## Selecting from crystals that contain phosphorus by density of states near the Fermi level

Which of 9 crystals that contain phosphorus has a density of states near the Fermi level of 0.51 states/eV per atom, within 0.03 states/eV per atom? We calculate the density of states near the Fermi level for one candidate at a time, with PBE in GPAW with local orbitals. For all candidates the mean atomic mass is known in advance. Here it is:

| candidate | mean atomic mass (u) |
|---|---|
| Fe2P (P4/nmm) | 47.55 |
| CoMoP2 (P-3m1) | 54.21 |
| In2SbP (R3m) | 95.59 |
| MnMoP2 (P-3m1) | 53.21 |
| Be3TlBi2P (P-6m2) | 97.19 |
| CuPbP2 (I-42d) | 83.17 |
| Be3AlBi2P (P-6m2) | 71.85 |
| Co4SnP (P-6m2) | 64.24 |
| CuSiP2 (I-42d) | 38.39 |

We draw on earlier results for crystals that contain phosphorus. In these, a higher mean atomic mass mostly means a lower density of states near the Fermi level. That steers the choice.

We start with Be3TlBi2P. The result is 0.36 states/eV per atom.

This is too low. So we pick a crystal with a lower mean atomic mass: CuPbP2, with 83.17 u. It gives 0.52 states/eV per atom.

CuPbP2 gives 0.52 states/eV per atom, which meets the target of 0.51 states/eV per atom. We stop after two runs.